## Searching crystals that contain iron for a target net spin moment per atom

The aim was to identify which of 10 crystals that contain iron had a net spin moment per atom of 0.520 μB within 0.050 μB. Candidates were calculated one after the other with PBE in CP2K 2026.2. The calculations were carried out on structures relaxed with PBEsol.

The density of states near the Fermi level of each candidate, known from earlier calculations, is listed below.

| candidate | structure | DOS within 0.2 eV of the Fermi level (states/eV per atom) |
|---|---|---|
| InFeO3 | cubic perovskite | 0.4 |
| SrFeO3 | cubic perovskite | 0.2 |
| Fe3Mo3Sn2 | Amm2 | 0.6 |
| FeAg3 | Pmm2 | 0.7 |
| FeCoNi | Imm2 | 1.0 |
| Fe5CoCuPt | P4/mmm | 0.8 |
| Fe2P | P-62m | 0.8 |
| Fe3CoB4 | Imm2 | 0.5 |
| Fe2Ni | Immm | 0.8 |
| FeRu2Sn | Heusler | 0.5 |

Candidates were chosen according to earlier findings for crystals that contain iron, in which a higher density of states near the Fermi level mostly accompanied a larger net spin moment per atom. For FeCoNi, calculated first, the net spin moment per atom came out as 1.632 μB. As the result was too high, Fe3CoB4 followed, with a lower density of states near the Fermi level of 0.5 states/eV per atom. It gave 0.543 μB. The search among crystals ended here, as this candidate matched the target within the tolerance.